The goal is a density of 6.37 g/cm³, to within 0.20 g/cm³, among 12 crystals with the fluorite structure. Candidates are calculated one after another with vdW-DF-C09 in SIESTA 5.4.2.

The candidates and their known mean atomic mass:

```
candidate  mean atomic mass (u)
HfO2                       70.2
ZrO2                       41.1
SrF2                       41.9
SnO2                       50.2
SrCl2                      52.8
CaSi2                      32.1
PdSi2                      54.2
CaH2                       14.0
NiCu2                      61.9
CdF2                       50.1
PtSi2                      83.8
NiSi2                      38.3
```

Guide for the choice: in earlier results for crystals with the fluorite structure, the density was mostly higher where the mean atomic mass was higher.

The calculation for PtSi2, the first candidate, yields 8.48 g/cm³.

Since that is too high, HfO2, with a lower mean atomic mass of 70.2 u, is next. Result: 10.90 g/cm³.

With HfO2 the result moved the wrong way, which shows that the mean atomic mass does not account for everything. Since that is too high, NiSi2, with a lower mean atomic mass of 38.3 u, is next. Result: 4.77 g/cm³.

A straight line through the last two results gives a target mean atomic mass of about 46.6 u. CdF2, at 50.1 u, is the closest one left and yields 6.30 g/cm³.

It meets the target 6.37 g/cm³, and the search ends with this crystal.